### Finding the biaxial strain in the (0001) plane that gives Ag3AsSe3 (R3c) a chosen effective hole mass

The question is which biaxial strain in the (0001) plane gives Ag3AsSe3 (R3c) an effective hole mass of 0.393 mₑ, with a tolerance of 0.002 mₑ. Runs with mBJ in VASP 6.6.1 settle it. All structures enter these calculations after a prior relaxation with PBEsol. The setting must come from the list 0, +0.75, +1.5 and +2.25 %, as these are the only values at which a run is possible.

We begin at +0.75 % and obtain 0.387 mₑ. The result lies below the target. Since a single run does not show the direction, we try +2.25 % next and obtain 0.490 mₑ. With the target enclosed by the runs at +0.75 % and +2.25 %, we choose +1.5 % in between. It yields 0.393 mₑ. This lies within the tolerance, and the search ends after three runs.